**Setting the mean nearest-neighbour distance of Ga2Se3 (Cc) by share of Se replaced by Te**

This search finds the share of Se replaced by Te that gives Ga2Se3 (Cc) a mean nearest-neighbour distance of 2.3898 Å, within 0.0100 Å. Each run is an r2SCAN calculation in VASP. Only the settings 0, 33.3, 66.7, 83.3 and 100 % can be computed.

Starting at 33.3 %, the value is 2.4335 Å. This is too high, and a single run does not show which way to go. A second run at 83.3 % gives 2.5412 Å. A straight line through the two latest results meets the target near 13 %, so the next run uses 0 % and gives 2.3858 Å. That result meets the target of 2.3898 Å within the tolerance. The search stops after three runs.